Goal: find, among 11 films with (0001) faces that contain titanium, a crystal whose density of states near the Fermi level is 1.502 states/eV per atom within 0.030 states/eV per atom. Calculations use PBE in VASP, one candidate at a time. Mean nearest-neighbour distances for each candidate, from earlier calculations:

```
candidate	crystal structure	film	mean nearest-neighbour distance (Å)
TiNb3Mn2(0001)	–	11 Å, Ti at the surface	2.6359
Ti(0001)	–	14 Å, Ti at the surface	2.7794
TiTa(0001)	–	9 Å, Ta at the surface	2.8753
Ti2O3(0001)	R-3c	7.0 Å	1.9282
Ti2Ag(0001)	–	14 Å, Ag at the surface	2.8315
Ti2Nb(0001)	–	14 Å, Nb at the surface	2.8820
TiAg(0001)	–	9 Å, Ag at the surface	2.8200
Ti2Co(0001)	–	14 Å, Co at the surface	2.5543
Ti3Sn(0001)	P6_3/mmc	9.5 Å	2.8104
TiPd3(0001)	P6_3/mmc	6.8 Å	2.6737
TiNb(0001)	–	9 Å, Nb at the surface	2.9090
```

Earlier results for films with (0001) faces that contain titanium show that those with a larger mean nearest-neighbour distance mostly have a higher density of states near the Fermi level. This guides the choice among the candidates.

For Ti2Nb(0001), the first candidate, the calculated density of states near the Fermi level is 1.716 states/eV per atom. Above target, so the next pick is Ti(0001), whose mean nearest-neighbour distance, 2.7794 Å, is smaller. Result: 1.522 states/eV per atom. Found it. This crystal meets the tolerance after two runs.